To find the biaxial strain in the (110) plane at which Mg3CdO4 (Pm-3m) attains a mean nearest-neighbour distance of 2.1748 Å, within 0.0020 Å, we performed a series of PBEsol calculations with VASP 6.6.1. Since runs are possible only at -1, 0, +1 and +2 %, the answer is restricted to these values.

The search started from 0 %, which gives a value of 2.1977 Å.
It is known that stretching a crystal usually moves its atoms apart. As the current result was too high, this pointed to -1 % as the next setting, and the run there gave 2.1758 Å.
The result is thus within the tolerance, and the search concluded after two runs in total.